A target ionisation energy of 7.907 eV for MgCdCl4 (single layer), within 0.004 eV, is approached by varying the biaxial strain in its plane, with each run computed using PBEsol in SIESTA. Only the settings -0.75, 0, +0.75 and +1.5 % were accessible to the calculations.

The first run, at 0 %, gives 7.851 eV. A value below the target is obtained, so a second point is required to establish the trend. At +0.75 %, 7.878 eV results. From a straight line through the two most recent results, the target is expected at about +1.56 %. At +1.5 %, the nearest available setting, 7.904 eV is obtained. The tolerance is therefore satisfied, and the search was completed after three runs.